We require the pressure that brings the lattice parameter a of NbGa3 (I4/mmm) to 3.7696 Å (tolerance 0.0070 Å). Runs were made with SIESTA at the PBE level. Only the settings 0, 5, 10 and 15 GPa are available for calculation.

The initial run was made at 10 GPa and gave 3.7551 Å. It is known that pressure usually shortens the lattice parameters. As the present value is too low, the next run uses 0 GPa, which returns 3.8388 Å. The target lies between the results at 0 GPa and 10 GPa, so the next run was at 5 GPa, between them. It gives 3.7920 Å. The bracketing settings 5 GPa and 10 GPa are neighbours, and neither brings the result within tolerance of the target, which is 3.7696 Å. Of the two, 10 GPa is closer, at 3.7551 Å. A linear fit between them meets the target at approximately 8.0 GPa.